Question: at which share of Sc replaced by Al does the bulk modulus of ScN (rock salt) reach 215 GPa, within 1 GPa? Calculations with PBEsol in Quantum ESPRESSO are used to answer it. Only the settings 0, 25, 50, 75 and 100 % are accessible to the calculations.

The search starts at 25 %, which gives 218 GPa. The result exceeds the target, and one run gives no direction. The second run, at 75 %, yields 241 GPa.

That step went the wrong way. The next run, at 0 %, lies on the other side and gives 215 GPa. This is within the tolerance of the target, and the search stops after three runs.